# Locating the biaxial strain in the (0001) plane that yields a desired strain normal to the plane for AlGa5P6 (P3m1)

For AlGa5P6 (P3m1), we vary the biaxial strain in the (0001) plane until the strain normal to the plane matches -0.364 % to within 0.040 %, calculated with PBE in the unnamed code. Runs can be carried out only at -1, -0.5, +0.5 and +1 %, with no intermediate settings.

A first calculation at -0.5 % returns 0.183 %. The value obtained so far is too high. It is known that a crystal that is stretched in a plane usually gets thinner across it, so the search moves to +1 % and obtains -0.354 %. The search is complete after two runs, since this value matches the target within the tolerance.